Status of the search among crystals that contain selenium for a wanted effective hole mass

The task is to find, among 8 crystals that contain selenium, a crystal whose effective hole mass is 0.50 mₑ to within 0.01 mₑ. Each candidate is calculated separately using GPAW with PBE+D3. The starting point was a set of structures relaxed earlier with r2SCAN+D3(BJ). For each candidate, the band gap from earlier calculations is listed below.

| candidate | structure | band gap (eV) |
|---|---|---|
| Ga6Te2Se3S | Cm | 0.8 |
| Al6Te2Se3S | Cm | 1.2 |
| Ga4TeSe3 | Cm | 0.7 |
| Ga7InSe8 | P3m1 | 0.8 |
| Al8Te3Se3S2 | Pm | 1.0 |
| In6Te2Se3S | Cm | 0.5 |
| Ga8Te3Se3S2 | Pm | 0.7 |
| GaInSeS | R3m | 0.9 |

I used a trend from earlier results for crystals that contain selenium. Those with a larger band gap mostly also have a larger effective hole mass.

Starting with GaInSeS, I get 0.28 mₑ for the effective hole mass. The value is below the target. I therefore chose Al6Te2Se3S, with its larger band gap of 1.2 eV, and got 0.50 mₑ. I therefore ended the search here, since this is the crystal I set out to find.